Question: which strain along [11-20] under uniaxial stress brings the minimum direct gap of ZnS (R3m) to 2.490 eV, within 0.007 eV? Method: PBEsol+U in VASP. The geometries used here come from an earlier relaxation with r2SCAN. Only 0, +1.2, +2.4 and +3.6 % can be used as settings.

The search starts at +2.4 %. The result there is 2.440 eV. Too low. A single run cannot show the direction, so +3.6 % is tried next. It gives 2.391 eV.

A straight line through the last two runs reaches the target at about +1.2 %. The nearest available setting is +1.2 %. It gives 2.489 eV. This is within the tolerance of the target. The search ends.